The task: among 11 crystals that contain aluminium, find one with a volume per atom of 33.3 Å³, within 0.9 Å³. Each candidate is calculated in turn with PET-OMat-S+D3(BJ) in UPET.

The table lists the known mean atomic mass of each candidate:

```
candidate     structure  mean atomic mass (u)
Al3B2SbAs4           Cm                    52
Al3GaIn2P2N4         P1                    42
AlGa3Te2Se2        P3m1                    81
AlB5N6            P-6m2                    14
AlIn4Sb3As2          Cm                   100
LiMg6AlO8        P4/mmm                    19
Al2O3              R-3c                    20
Al4C3              R-3m                    21
AlIn3Sb4             Pm                   107
AlAsO4              I-4                    28
Al2O3               R-3                    20
```

A rule from earlier results applies to crystals that contain aluminium. Those with a higher mean atomic mass mostly have a larger volume per atom. So the mean atomic mass guides the choice.

The search begins with Al3B2SbAs4. It gives 20.0 Å³.

Below target, so the search turns to a higher mean atomic mass. AlIn3Sb4 has 107 u and gives 33.5 Å³.

The result matches 33.3 Å³ within the tolerance. The search among the crystals stops here.